For Ga2TeSe (single layer), the task is to tune the share of Se replaced by S until the band gap is 0.984 eV to within 0.020 eV. The calculations were done with PBE in GPAW. We can only run at 0, 33.3, 66.7 and 100 %, which means the closest match among those is the best we can report.

First run: 33.3 %, giving 1.153 eV. Too high. With only one point it isn't clear which way to move, so I tried 66.7 % next and got 1.049 eV.

The linear estimate from the last two runs is about 88 %. I used the nearest available setting, 100 %, and got 0.937 eV. No setting hits the target here. 66.7 % and 100 % are neighbours, and 0.984 eV lies between their results, but neither lands within the tolerance. The closest is 100 %, with 0.937 eV. A straight line between the two results reaches 0.984 eV at about 86 %.